At which biaxial strain in the (111) plane does the mean nearest-neighbour distance of CaS (rock salt) reach 2.842 Å, within 0.002 Å? Calculations with PBE in VASP answer this question. Runs are restricted to -1.2, 0, +1.2 and +2.4 %, and no intermediate settings can be computed.

A first run at 0 % results in 2.858 Å.

It is known that stretching a crystal usually moves its atoms apart. As the current value is too high, the next setting is −1.2 %, and it gives 2.843 Å. This lies within the tolerance, and the search ends here.